One by one, 14 crystals with the wurtzite structure can be calculated with SCAN in GPAW. The question is which of them has a density of 4.139 g/cm³, within 0.100 g/cm³.

What is known in advance is the mean atomic mass of each candidate, given in the following table.

| candidate | mean atomic mass (u) |
|---|---|
| CdTe | 120.00 |
| LiCl | 21.20 |
| InP | 72.90 |
| CdSe | 95.69 |
| GaN | 41.87 |
| ZnS | 48.72 |
| CdS | 72.23 |
| AgI | 117.39 |
| SnC | 65.36 |
| AlN | 20.49 |
| GaP | 50.35 |
| CdO | 64.20 |
| InSb | 118.29 |
| BP | 20.89 |

A pattern from earlier results for crystals with the wurtzite structure helps here: those whose mean atomic mass is higher mostly have a density that is higher. For InP, the first candidate, the result is 4.752 g/cm³. The result is too high. Aiming lower, we pick a candidate with a lower mean atomic mass, namely SnC with 65.36 u, and obtain 6.801 g/cm³. With SnC, the result drifts away from the target instead of toward it, so factors besides mean atomic mass play a part. The search moves on. Since the result is too high, the search turns to AlN, whose mean atomic mass is lower at 20.49 u. Its result is 3.271 g/cm³. A straight-line estimate from the last two runs calls for a mean atomic mass of around 31.52 u. Next comes LiCl, the nearest remaining candidate at 21.20 u, which gives 1.729 g/cm³. The result for LiCl moved away from the target, against the rule of thumb, so mean atomic mass is not all that counts. The search continues. Since the result is too low, the search turns to GaP, whose mean atomic mass is higher at 50.35 u. Its result is 4.074 g/cm³. This crystal meets the target, and the search stops here.